Screening crystals of space group Fd-3m for a target minimum direct gap

The search is for a crystal among 14 crystals of space group Fd-3m whose minimum direct gap is 4.4 eV within 0.2 eV. Calculations with GLLB-SC in GPAW 26.7.0 are done for one candidate at a time. The structures used were not relaxed with the present method but had been relaxed earlier with PBE. Values of mean atomic mass are known in advance for all candidates and are shown below.

```
candidate,mean atomic mass (u)
Si3N4,20.04
HfS2,80.87
Hf3N4,84.50
PtS2,86.40
GeO2,34.88
KAlO2,24.52
Sn3N4,58.88
Ge3N4,39.13
AlTlO2,65.84
SnS2,60.94
TiO2,26.62
NaAlO2,20.49
Zr3N4,47.10
SnO2,50.24
```

Among crystals of space group Fd-3m, minimum direct gap mostly falls as mean atomic mass rises according to earlier results. This trend was used to pick the next candidate. The first candidate is PtS2, for which a minimum direct gap of 2.1 eV is obtained. To bring the result up, Sn3N4 was tried, having a lower mean atomic mass of 58.88 u. It gives 1.0 eV. For Sn3N4, the result went the wrong way despite its mean atomic mass. Other factors besides mean atomic mass clearly play a part, so further candidates are calculated. To bring the result up, Si3N4 was tried, having a lower mean atomic mass of 20.04 u. It gives 5.8 eV. Taking the last two results as a straight line, the target corresponds to a mean atomic mass of roughly 31.37 u. GeO2 (34.88 u) is the nearest remaining candidate, and 5.3 eV is obtained for it. Too high a value is obtained, so the search moves to a higher mean atomic mass. SnO2, at 50.24 u, gives 4.3 eV. This crystal meets the tolerance and is the one that was looked for.